## Finding the pressure that gives AlB3N4 (Pmm2) the wanted volume per atom

Calculations with UPET at the PET-OMAD-S+D3(BJ) level are employed to determine the pressure at which the volume per atom of AlB3N4 (Pmm2) equals 9.6 Å³ within 0.1 Å³. In practice this question can only be addressed at 0, 2, 4 and 8 GPa, since these are the only settings at which runs are possible.

At 2 GPa, the initial calculation yields 9.1 Å³.

The result so far was too low, and since pressure lowers the volume per atom, the next run used 0 GPa, which gave 9.6 Å³.

The result is therefore close enough to the target, and the search concluded after two runs.